**Search for the strain along [001] under uniaxial stress at which Cu2As2O7 (C2/m) reaches a target transverse strain**

Which strain along [001] under uniaxial stress gives Cu2As2O7 (C2/m) a transverse strain of 0.5 %, within 0.1 %? This is determined with r2SCAN in VASP 6.6.1. Runs are possible only at the following settings: -1.6, -0.8, +0.8 and +1.6 %.

Starting at +1.6 % gives -0.5 %. So far the result is too low, and because a crystal that is stretched in one direction usually shrinks across it, the search moves to -0.8 %: 0.3 %. By a straight line through the last two runs, the target lies near -1.40 %. At -1.6 %, the nearest available setting, the result is 0.6 %. The result is within the tolerance, and the search stops.